## Picking one of the crystals that contain nitrogen by its shear modulus

We have 10 crystals that contain nitrogen. We want one with a shear modulus of 144 GPa, give or take 4 GPa. Each candidate is calculated separately with PET-OMAD-S in UPET.

Earlier calculations give the formation energy of each candidate. The table below lists these values.

```
candidate	formation energy (eV/atom)
Al3GaPN3 (P3m1)	-0.84
Ti2Mo2CN (I-4m2)	-0.70
TaNbN2 (P2/m)	-1.15
AlCN2 (P6_3/mmc)	-0.26
Al2In3AsPN3 (Pm)	-0.22
HfSn5N8 (F-43m)	-0.22
TiRuMo2CN (Imm2)	-0.37
Hf3Sn3N8 (P-6)	-0.68
TaNbN2 (Pc)	-1.29
Ga6As4PN (Cm)	-0.25
```

We can use earlier results for crystals that contain nitrogen. In these, a higher formation energy usually comes with a lower shear modulus. So the formation energy helps us choose. The search starts at Al2In3AsPN3. There the shear modulus is 35 GPa. This falls short of the target. Next we look for a lower formation energy. We take TaNbN2 (P2/m), whose formation energy is -1.15 eV/atom. It yields 128 GPa. By a straight line through the last two points, the target lies near -1.31 eV/atom in formation energy. TaNbN2 (Pc) (-1.29 eV/atom) is nearest and gives 194 GPa. After three runs, the search has not found the crystal it was looking for. The search rule and the results so far both point to a formation energy between -1.29 eV/atom and -1.15 eV/atom. We checked the remaining candidates against this range. None of them falls inside it. For comparison, the closest result was 128 GPa, for TaNbN2 (P2/m).